### How the biaxial strain in the (001) plane must be set to reach the wanted mean nearest-neighbour distance in NiSi (Pmmn)

We seek the biaxial strain in the (001) plane at which NiSi (Pmmn) has a mean nearest-neighbour distance of 2.3473 Å (tolerance 0.0010 Å). The mean nearest-neighbour distance is calculated with PBE, using VASP. Restrict the search to -0.75, 0, +0.75 and +1.5 %, since these are the only settings at which runs can be carried out.

A first calculation at 0 % yields 2.3561 Å.

Since the result exceeds the target and one run gives no direction, we next try +0.75 % and obtain 2.3476 Å.

The result agrees with the target of 2.3473 Å within the tolerance, so no further runs are needed.